The task is to find, among 13 crystals that contain lithium, one whose band gap equals 4.05 eV within 0.30 eV. Each candidate is calculated in turn with GPAW 26.7.0 at the HSE06@PBE level. The geometries used here had been relaxed with PBE.

The candidates are listed below together with their known mean atomic mass.

| candidate | structure | mean atomic mass (u) |
|---|---|---|
| SrLi2TaNbO7 | I4mm | 40.61 |
| Li4SiO4 | Cmcm | 13.32 |
| CsLiI2 | P-3m1 | 98.41 |
| Li2TaPO6 | P4/m | 32.18 |
| LiBiSe2 | P4mm | 93.47 |
| LiMgN | half-Heusler | 15.08 |
| NaLiTa2O6 | Cmmm | 48.78 |
| NaLiSO4 | P6_3 | 18.00 |
| Li2CdSiS4 | I-4 | 35.33 |
| Na2LiBi3S6 | C2/m | 72.68 |
| NaLiCl2O8 | Amm2 | 19.07 |
| NaLiGe2 | C2/c | 43.80 |
| LiAlO2 | P4_12_12 | 16.48 |

The choice is guided by earlier results for crystals that contain lithium, in which the band gap is mostly smaller where the mean atomic mass is higher.

The first crystal calculated is Li4SiO4, with a band gap of 7.06 eV. As the value lies above the target, NaLiTa2O6 is selected, having a higher mean atomic mass of 48.78 u. It gives 4.11 eV. This is the crystal that was sought, and the search ends after two runs.